The aim is to find, among 13 crystals that contain boron, one with a transverse speed of sound of 5.8 km/s (tolerance 0.2 km/s). Each candidate is calculated in turn with PBEsol in the unnamed plane-wave code. For reference, here is the volume per atom of every candidate, taken from earlier calculations:

| candidate | volume per atom (Å³) |
|---|---|
| Ga3BAs3N (Cm) | 17.44 |
| Pt2B (Pnnm) | 12.87 |
| VWB4 (Pmmm) | 8.20 |
| LiAgB2Te4 (I-4) | 23.07 |
| Ni2BC (C2/m) | 7.98 |
| YAg2B2C (I4/mmm) | 13.35 |
| InAg2BS4 (I-4) | 19.59 |
| Sc3Al3In5BN12 (P31m) | 12.84 |
| RbBF4 (Cmcm) | 18.15 |
| Zr2RuB (P6_3/mmc) | 15.96 |
| B6AsN5 (Cm) | 7.02 |
| ThB12 (Fm-3m) | 8.31 |
| GaAg2BS4 (I-4) | 18.25 |

The choice is guided by earlier results for crystals that contain boron, where a larger volume per atom mostly came with a lower transverse speed of sound.

1. B6AsN5 first: 8.0 km/s.
2. Too high, so next a crystal with a larger volume per atom: Sc3Al3In5BN12 (12.84 Å³), which gives 3.5 km/s.
3. A straight line through the last two results puts the target at a volume per atom of about 9.87 Å³. The closest remaining candidate is ThB12 (8.31 Å³), which gives 6.2 km/s.

Nothing found. Going by the data collected and the rule the search follows, the window for volume per atom is 8.31 Å³ to 12.84 Å³, and no remaining candidate sits inside it. The nearest value came from ThB12: 6.2 km/s.